We look for the biaxial strain in the (100) plane that brings the mean nearest-neighbour distance of NiCuO2 (I4_122) to 1.8966 Å, with a tolerance of 0.0009 Å, using PET-MAD-S 1.6 calculations in UPET 0.3.1. The runs are restricted to 0, +1, +2 and +3 %, and no other settings can be used.

The first run, at 0 %, gives 1.8795 Å. The value so far is too low. Since stretching a crystal usually moves its atoms apart, the next setting should be +2 %, which gives 1.8911 Å. A straight line through the last two runs reaches the target at about +2.9 %. The nearest available setting is +3 %, which gives 1.8970 Å. That is within the tolerance, so +3 % is the answer, with a value of 1.8970 Å.